## Which of the crystals that contain lead has the required maximum zone-centre phonon frequency without LO shift

Exercise: which of 12 crystals that contain lead has a maximum zone-centre phonon frequency without LO shift of 264 cm⁻¹, within 30 cm⁻¹? The maximum zone-centre phonon frequency without LO shift is calculated one candidate at a time with r2SCAN in the unnamed code.

Values of bulk modulus for the candidates, known from earlier calculations, are given in the table.

<table>
<tr><th>candidate</th><th>structure</th><th>bulk modulus (GPa)</th></tr>
<tr><td>RhPb</td><td>NiAs type</td><td>124.0</td></tr>
<tr><td>Pb2SeS</td><td>P4/mmm</td><td>54.0</td></tr>
<tr><td>Ba3ZrPb2O9</td><td>P-3m1</td><td>137.2</td></tr>
<tr><td>GePb4C3</td><td>P-43m</td><td>71.3</td></tr>
<tr><td>HfTiPb2O6</td><td>P4mm</td><td>121.0</td></tr>
<tr><td>GePb4C3</td><td>P-4m2</td><td>69.7</td></tr>
<tr><td>HfTi2Pb3O9</td><td>Cm</td><td>98.4</td></tr>
<tr><td>ZrTiPb2O6</td><td>Cm</td><td>116.9</td></tr>
<tr><td>SrSn2PbO6</td><td>Fm-3m</td><td>168.9</td></tr>
<tr><td>PbF2</td><td>fluorite</td><td>77.2</td></tr>
<tr><td>NbGaPb2O6</td><td>Amm2</td><td>122.4</td></tr>
<tr><td>Ge11Pb</td><td>P3m1</td><td>63.8</td></tr>
</table>

Among crystals that contain lead, a higher bulk modulus mostly goes with a higher maximum zone-centre phonon frequency without LO shift, according to earlier results. The search uses this rule.

A first calculation, for Ba3ZrPb2O9, yields a maximum zone-centre phonon frequency without LO shift of 749 cm⁻¹. The value exceeds the target, so the choice moves to a lower bulk modulus. PbF2 (77.2 GPa) gives 250 cm⁻¹. This crystal is the one sought, and the search ends.